# Screening crystals of three elements for a target effective electron mass

Among 13 crystals of three elements, we look for an effective electron mass of 0.22 mₑ, to within 0.02 mₑ, running LDA in CP2K for one candidate after another. Earlier calculations give the band gap of each candidate:

<table>
<tr><th>candidate</th><th>band gap (eV)</th></tr>
<tr><td>GeSnS2 (Pm)</td><td>0.3</td></tr>
<tr><td>Al2CdS4 (spinel)</td><td>2.5</td></tr>
<tr><td>Bi2SeO2 (I4/mmm)</td><td>0.3</td></tr>
<tr><td>Ga3AlN4 (Cm)</td><td>2.5</td></tr>
<tr><td>ZrGeO4 (Cmmm)</td><td>1.3</td></tr>
<tr><td>Cd3Se2S (Imm2)</td><td>0.5</td></tr>
<tr><td>Zn3Br4F2 (I4/mmm)</td><td>1.7</td></tr>
<tr><td>NaBiO3 (C2/m)</td><td>1.1</td></tr>
<tr><td>Al3InAs4 (R3m)</td><td>1.0</td></tr>
<tr><td>NaInO2 (R-3m)</td><td>2.1</td></tr>
<tr><td>Al3GaSb4 (P-43m)</td><td>0.5</td></tr>
<tr><td>MgP2O6 (C2/m)</td><td>4.9</td></tr>
<tr><td>GeSeS (P1)</td><td>1.5</td></tr>
</table>

Earlier results for crystals of three elements show that those with a larger band gap mostly have a larger effective electron mass. This guides the choice. The first candidate is NaInO2, and its effective electron mass comes out as 0.28 mₑ. Too high. Turning to a smaller band gap, the next candidate is GeSeS (1.5 eV), which gives 0.46 mₑ. This time the rule fails: GeSeS moves away from the target, so more than band gap is at play. The search proceeds. Since the result exceeds the target, GeSnS2 follows, with a smaller band gap of 0.3 eV, and yields 0.21 mₑ. With a result matching 0.22 mₑ, this crystal is the one looked for. It took three runs.